This run series determines the biaxial strain in the (001) plane at which the strain normal to the plane of W2Mo2TeSe7 (Pm) reaches −1.186 %, within 0.100 %. Each run is a PET-OMAD-S+D3(BJ) calculation in UPET 0.3.1. Only the settings -2, -1, +1 and +2 % are available for runs.

A first calculation is made at −2 %. It returns 1.180 %.

The current value is too high. It is known that a crystal that is stretched in a plane usually gets thinner across it. The search therefore moves to −1 %, which gives 0.588 %.

The last two results define a straight line. This line meets the target at about +2.0 %. The next run uses the nearest setting, +2 %, and gives −1.147 %.

The result is close enough to the target. The search finishes after three runs.